Here is the search for a degree of spin polarisation near the Fermi level of 24.1 %, within 3.0 %, among 11 crystals of space group Cmmm. Each candidate was calculated in turn with LDA in VASP. Relaxation of the structures was done earlier, with PBE.

Below is the mean atomic mass of each candidate, which was known beforehand.

```
candidate	mean atomic mass (u)
TaVO4	49.3
TaMoO4	56.8
TaMn	117.9
NbRuO4	43.0
NbCrO4	34.8
TiVO4	27.1
Fe3Co	56.6
CrCuF4	31.9
TiRuO4	35.5
NbVS4	45.3
NbVO4	34.6
```

To choose, I relied on what earlier results show for crystals of space group Cmmm: where the mean atomic mass is higher, the degree of spin polarisation near the Fermi level is mostly lower.

The first candidate was NbRuO4, and its degree of spin polarisation near the Fermi level came out as 35.8 %. Too high, so I picked TaVO4, whose mean atomic mass of 49.3 u is higher. Its result was 90.8 %. For TaVO4 the result went the opposite way from what the mean atomic mass suggested, so the mean atomic mass is not the only factor. With the result too high, TaMn came next because of its higher mean atomic mass (117.9 u). It gave 24.8 %. That puts it within the tolerance, so I stopped the search with this crystal.